**Screening films with (10-10) faces for a target maximum atomic spin moment**

Which of 10 films with (10-10) faces has a maximum atomic spin moment of 1.839 μB, within 0.100 μB? We calculate the maximum atomic spin moment one candidate at a time with PBE in GPAW 26.7.0.

For each candidate, the density of states near the Fermi level has already been calculated, and these values are collected in the following table.

```json
[
  {"candidate": "NiRu3(10-10)", "crystal structure": "–", "film": "9 Å, Ni at the surface", "DOS within 0.2 eV of the Fermi level (states/eV per atom)": 1.607},
  {"candidate": "Mn3Zn3Te4Se2(10-10)", "crystal structure": "–", "film": "11 Å, Se at the surface", "DOS within 0.2 eV of the Fermi level (states/eV per atom)": 0.278},
  {"candidate": "CoCu(10-10)", "crystal structure": "NiAs type", "film": "8.6 Å", "DOS within 0.2 eV of the Fermi level (states/eV per atom)": 0.993},
  {"candidate": "Fe2Si(10-10)", "crystal structure": "P-3m1", "film": "13.6 Å", "DOS within 0.2 eV of the Fermi level (states/eV per atom)": 0.664},
  {"candidate": "Mn3Bi2As(10-10)", "crystal structure": "–", "film": "11 Å, As at the surface", "DOS within 0.2 eV of the Fermi level (states/eV per atom)": 0.471},
  {"candidate": "Co(10-10)", "crystal structure": "hcp", "film": "6.5 Å", "DOS within 0.2 eV of the Fermi level (states/eV per atom)": 0.967},
  {"candidate": "Mn3Zn3Te4S2(10-10)", "crystal structure": "–", "film": "11 Å, S at the surface", "DOS within 0.2 eV of the Fermi level (states/eV per atom)": 0.450},
  {"candidate": "CoAg(10-10)", "crystal structure": "R-3m", "film": "6.3 Å", "DOS within 0.2 eV of the Fermi level (states/eV per atom)": 1.144},
  {"candidate": "Ta3V2N5(10-10)", "crystal structure": "–", "film": "8 Å, V at the surface", "DOS within 0.2 eV of the Fermi level (states/eV per atom)": 0.443},
  {"candidate": "MnZnTe2(10-10)", "crystal structure": "P-3m1", "film": "10.7 Å", "DOS within 0.2 eV of the Fermi level (states/eV per atom)": 0.392}
]
```

Earlier results for films with (10-10) faces show that those with a higher density of states near the Fermi level mostly have a smaller maximum atomic spin moment, and this guided the choice of candidates.

For the first candidate, CoCu(10-10), the calculation gives 1.706 μB.

The result is below the target, so Co(10-10), with a lower density of states near the Fermi level of 0.967 states/eV per atom, is calculated next and gives 1.845 μB.

This crystal therefore meets the target of 1.839 μB, which completes the search after two runs.